Goal: among 11 crystals that contain tin, find one with a minimum direct gap of 1.056 eV within 0.060 eV. The minimum direct gap is computed with HSEsol in VASP 6.6.1 for one candidate after another. I did not relax the structures in this step. They had been relaxed with PBE+D3(BJ) beforehand.

I start from the mean atomic mass, which is available for all candidates:

```
candidate  structure  mean atomic mass (u)
GeSn2Se6       P-31m                  87.1
GeSn3Se8       P-3m1                  88.4
SnS2           I-42d                  60.9
PtSnS4         P-3m1                  73.7
SnSe2         P6_3mc                  92.2
Sn3Se5S         P3m1                  87.0
SnO2          P6_3mc                  50.2
ZrSn3Se8       P-3m1                  89.9
Sn2SeS3         P3m1                  68.8
HfSnS4         P-3m1                  70.9
WSnS4          P-3m1                  71.8
```

Earlier results for crystals that contain tin show that those with a higher mean atomic mass mostly have a smaller minimum direct gap. This relation guides the choice among the candidates. I began with PtSnS4. Its minimum direct gap comes out as 2.070 eV. That is too high, so the next candidate should have a higher mean atomic mass. I chose SnSe2, whose mean atomic mass is 92.2 u. It gives 1.095 eV. This is the crystal I was looking for, so the search ends here.